Strain along [0001] under uniaxial stress as a control on the transverse strain of RbKIBr (R3m)

Using LDA in VASP 6.6.1, we look for the strain along [0001] under uniaxial stress that brings the transverse strain of RbKIBr (R3m) to 0.205 %, within 0.040 %. We treat the settings as a discrete list: -1, -0.5, +0.5 and +1 %. A run at any value outside this list is not possible.

Our first setting is -1 %. It gives 0.402 %.

The last value is too high, and a crystal that is stretched in one direction usually shrinks across it. So we step to -0.5 %, where the calculation returns 0.201 %.

This is within the tolerance, so the search stops here.